We seek, among 11 aluminium vacancies, one with a defect formation energy of 7.471 eV (tolerance 0.400 eV). Candidates are calculated one by one with SevenNet-0 in SevenNet 0.13.0. The following table lists the outward shift of the neighbours for each candidate, taken from earlier calculations.

```
candidate,crystal structure,defect,mean outward shift of neighbours (Å)
Mg3Al2O6,R3m,"Al vacancy (6-fold site), cell of 43 atoms",0.29
Al8GaInAs10,Cm,"Al vacancy (site 3 of 8), cell of 39 atoms",-0.24
AlGa2Bi3,P3m1,"Al vacancy, cell of 23 atoms",-0.30
AlCu,C2/m,"Al vacancy (next to 6 Al and 6 Cu), cell of 29 atoms",-0.06
Zr6Al2Fe,P-62m,"Al vacancy, cell of 26 atoms",-0.06
YSc2Al2N5,R3m,"Al vacancy (site 1 of 2), cell of 39 atoms",0.14
Al3In,I4/mmm,"Al vacancy (site 1 of 2), cell of 35 atoms",-0.03
ZnAl3GaCdO8,R3m,"Al vacancy, cell of 27 atoms",0.20
InAlN2,P3m1,"Al vacancy (site 1 of 3), cell of 35 atoms",0.48
AlN,–,"Al vacancy, sheet, cell of 31 atoms",0.01
Al4BSbAs4,Imm2,"Al vacancy (site 2 of 4), cell of 29 atoms",-0.27
```

Earlier results suggest that, for aluminium vacancies, a larger outward shift of the neighbours usually comes with a higher defect formation energy, so we choose accordingly.

Starting with the Al vacancy in Al3In, the calculated defect formation energy is −0.060 eV. Below target, so the next candidate has a larger outward shift of the neighbours. This is the Al vacancy in InAlN2, at 0.48 Å, giving 7.574 eV. This crystal therefore meets the requirement, which ends the search.